Searching crystals of 5 elements for a given Debye temperature

Which of 10 crystals of 5 elements has a Debye temperature of 569.1 K, within 10.0 K? This is answered by calculating the Debye temperature of one candidate at a time, with PET-OMat-S in UPET 0.3.1. Earlier calculations give the mean nearest-neighbour distance for every candidate, as shown in the following table.

| candidate | structure | mean nearest-neighbour distance (Å) |
|---|---|---|
| MnFe2CoNi6Pd6 | I4mm | 2.54 |
| ScAl2Ga2InN6 | Cm | 1.96 |
| CoNi6PdSi4Ge4 | Cm | 2.34 |
| CaMgGaAgSe4 | I-4 | 2.55 |
| Mg2Hg6Te6SeS | R3m | 2.72 |
| ZnCd3PbTe4Se | C222 | 2.77 |
| ZnAgAuGeTe4 | P2 | 2.70 |
| Hf2TaNbC2N2 | R3m | 2.24 |
| AlGa3SbAs2P | Cm | 2.47 |
| Zr3VRuMoSi3 | Pm | 2.60 |

Among crystals of 5 elements, earlier results suggest that the Debye temperature mostly falls as the mean nearest-neighbour distance rises. The search uses this to choose the next candidate.

The first candidate is Mg2Hg6Te6SeS, and its Debye temperature comes out as 146.0 K. Too low, so the next choice is ScAl2Ga2InN6, whose mean nearest-neighbour distance is smaller (1.96 Å). The result is 573.1 K. ScAl2Ga2InN6 gives 573.1 K, which meets the target of 569.1 K. In all, two runs were made.